To find a crystal with an elastic constant C11 of 50.2 GPa (within 9.0 GPa) among 11 crystals of space group R3c, I ran SevenNet-0 calculations in SevenNet, one candidate after another.

Earlier calculations already give us the mean nearest-neighbour distance for every candidate, listed here:

```
candidate  mean nearest-neighbour distance (Å)
GaInSe3                                 2.4707
ZrMnO3                                  2.0871
AlInS3                                  2.4446
ZrCoO3                                  2.0700
HfZnO3                                  2.0296
ZrFeO3                                  2.0782
GdGaO3                                  2.0378
GaInO3                                  1.9922
GaInS3                                  2.3532
MgTiO3                                  1.9041
VIrO3                                   2.0199
```

Earlier results for crystals of space group R3c show that those with a larger mean nearest-neighbour distance mostly have a lower elastic constant C11, and I used that to guide the choice.

First up was MgTiO3, at 270.8 GPa. That is too high, so the next candidate had a larger mean nearest-neighbour distance: GaInS3, at 2.3532 Å. It gave 64.6 GPa. Drawing a straight line through the two latest results gives about 2.3846 Å for the mean nearest-neighbour distance. AlInS3, at 2.4446 Å, is the nearest of the remaining crystals, and its result was 128.5 GPa. The result for AlInS3 moved away from the target, against the rule of thumb, so the mean nearest-neighbour distance is clearly not all that counts. Since the result is above the target, I picked GaInSe3, whose mean nearest-neighbour distance is larger, at 2.4707 Å. It came out at 47.2 GPa. So this is the crystal in question, and the search ended after four runs.